AlGaIn2O6 (P-6m2): the strain along [11-20] under uniaxial stress that gives a band gap of 1.92 eV within 0.01 eV is sought. Each run uses LDA in the unnamed plane-wave code. The grid of settings is fixed at -3, -1.5, 0, +1.5 and +3 %, so every run has to use one of these.

Starting at 0 %: 2.02 eV. Too high, and the direction is not yet known. Second run at −3 %: 2.05 eV. Wrong direction. Switching to +1.5 % gives 1.97 eV. A straight line through the last two runs reaches the target near +4.3 %. Nearest available setting +3 % gives 1.92 eV. This is within tolerance of the target, so the search ends.